The volume per atom of InCuCl4 (P2/m) as a function of pressure: search for the target value

At which pressure does the volume per atom of InCuCl4 (P2/m) come to 21.099 Å³, within 0.200 Å³? This is answered by PBE+D3(BJ) calculations carried out in Quantum ESPRESSO 7.5. Results can be obtained at 0, 2, 4 and 8 GPa and at no intermediate or additional settings.

The calculation at 8 GPa yields 18.818 Å³.
It is known that pressure lowers the volume per atom. With the current value too low, 4 GPa was therefore chosen next, and 20.132 Å³ was obtained.
Continuing in the same direction, a run at 0 GPa gives 22.816 Å³.
A linear estimate from the last two runs puts the target near 2.6 GPa. At 2 GPa, the closest setting available, 21.133 Å³ is obtained.
This is within the tolerance, and the search ends.

The runs are summarised in the following table, in order of execution.

| pressure (GPa) | volume per atom (Å³) |
|---|---|
| 8 | 18.818 |
| 4 | 20.132 |
| 0 | 22.816 |
| 2 | 21.133 |